Here the biaxial strain in the (0001) plane serves as the setting to be tuned. The goal is a volume per atom of 29.06 Å³ for Bi4Te3S3 (R3m), within 0.02 Å³, as calculated with PBE+D3(BJ) in VASP 6.6.1. Only the settings -0.5, 0, +0.5 and +1 % are accessible in the calculations.

The search begins at 0 %, which gives 29.19 Å³.

It is known that stretching a crystal usually gives it more volume. With the current value too high, this fixes the side on which the next setting lies. The run at -0.5 % gave 29.06 Å³. The target was 29.06 Å³, and this result lies within the tolerance. The search therefore ends.